One at a time, 11 crystals with the half-Heusler structure are calculated with PBE in VASP until one gives a minimum optical phonon frequency of 185.34 cm⁻¹ within 3.00 cm⁻¹. As a starting point, the table below gives the volume per atom of each candidate from earlier calculations.

| candidate | volume per atom (Å³) |
|---|---|
| NiIrSi | 14.2 |
| MgNiBi | 20.6 |
| YAlAu | 24.0 |
| HfPdSn | 21.4 |
| ScInGe | 25.2 |
| KNaO | 19.0 |
| CeSO | 18.9 |
| LuNiBi | 22.0 |
| ScAlAu | 21.2 |
| YNiBi | 22.8 |
| MnCoSb | 16.4 |

Earlier results for crystals with the half-Heusler structure indicate that those with a larger volume per atom mostly have a lower minimum optical phonon frequency, which is used to guide the search. First in line is MgNiBi, with a minimum optical phonon frequency of 147.31 cm⁻¹. A smaller volume per atom is needed, and MnCoSb (16.4 Å³) is calculated next, returning 187.19 cm⁻¹. With this, the crystal sought is found after two runs.